### NbI2O (C2): strain along [001] under uniaxial stress required for a given maximum zone-centre phonon frequency without LO shift

Task: find the strain along [001] under uniaxial stress at which NbI2O (C2) has a maximum zone-centre phonon frequency without LO shift of 475.11 cm⁻¹ (tolerance 3.00 cm⁻¹). Method: MACE-MPA-0+D3(BJ), in MACE. Runs can be made only at -3, -2, -1 and 0 %.

The first run is at 0 % and gives 430.60 cm⁻¹. The starting setting was at one end of the range, and it fell short. Hence only settings on the opposite side are left, and −1 % is tried next, giving 455.30 cm⁻¹.

The linear estimate is about −1.8 %, and the nearest setting available is −2 %. It gives 475.10 cm⁻¹. That meets the target of 475.11 cm⁻¹ within the tolerance, so no further run is needed.